Here the question is which of 8 manganese-doped crystals that contain cadmium reaches a substitution energy of 1.0 eV within 0.1 eV, answered by calculating one candidate at a time with PBEsol in VASP 6.6.1.

Listed below is the change in volume per atom for each candidate, as known from earlier calculations.

```
candidate  crystal structure                      defect  change in volume (%)
CdTe             zinc blende  Mn-doped, cell of 32 atoms                  -0.9
CdSe             zinc blende  Mn-doped, cell of 32 atoms                  -1.1
CdZnS2                  P3m1  Mn-doped, cell of 32 atoms                   0.4
MgZn4CdO6               Pmm2  Mn-doped, cell of 24 atoms                   0.6
Cd5SeS4                   Cm  Mn-doped, cell of 30 atoms                  -1.2
CdS                rock salt  Mn-doped, cell of 32 atoms                  -1.0
Li6ZnCd                 R-3m  Mn-doped, cell of 32 atoms                  -1.5
ScCd3               P6_3/mmc  Mn-doped, cell of 24 atoms                  -1.3
```

Among manganese-doped crystals that contain cadmium, a larger change in volume per atom has mostly gone with a lower substitution energy in earlier results, and the choice of candidates follows this trend.

Calculation starts with Mn-doped ScCd3, which gives 2.0 eV.

As the value is above the target, Mn-doped CdZnS2 is chosen next for its larger change in volume per atom of 0.4 %, and it gives 0.6 eV.

Since the value is below the target, the next choice is Mn-doped CdTe, whose change in volume per atom is smaller at -0.9 %. The result is 0.9 eV.

This crystal is therefore the one sought, and the search ends here.